We search 10 films with (010) faces for one with an ionisation energy of 5.5 eV to within 0.1 eV, computing each candidate in turn with optB88-vdW in SIESTA 5.4.2. Prior relaxation of the structures used PBE. For each candidate, the band gap is known from earlier calculations and is listed below.

```
candidate       crystal structure    film  band gap (eV)
TiO2(010)                    Pbca  13.9 Å           2.23
BaGa2As2(010)              P2_1/c  20.2 Å           0.67
AlGa2As2N(010)               Imm2   3.8 Å           0.85
ScAlGaN3(010)                Imm2   8.8 Å           1.96
Al2GaP3(010)                   Cc  11.7 Å           1.25
Ta2O5(010)                   Cmmm  19.7 Å           0.86
MgZnO2(010)                    Cm   8.3 Å           2.21
Y2ScInN4(010)                  Cm   8.4 Å           0.84
LiLa2RuO6(010)             P2_1/c  11.6 Å           0.34
Sc3InN4(010)                 C2/m   6.5 Å           0.96
```

Earlier results for films with (010) faces show that a larger band gap mostly goes with a higher ionisation energy, which guides the choice of candidates. Starting with AlGa2As2N(010), we obtain an ionisation energy of 4.6 eV. Too low: the next candidate needs a larger band gap. Al2GaP3(010), at 1.25 eV, yields 5.6 eV. Al2GaP3(010) gives 5.6 eV, which meets the target of 5.5 eV. In total, two runs were needed.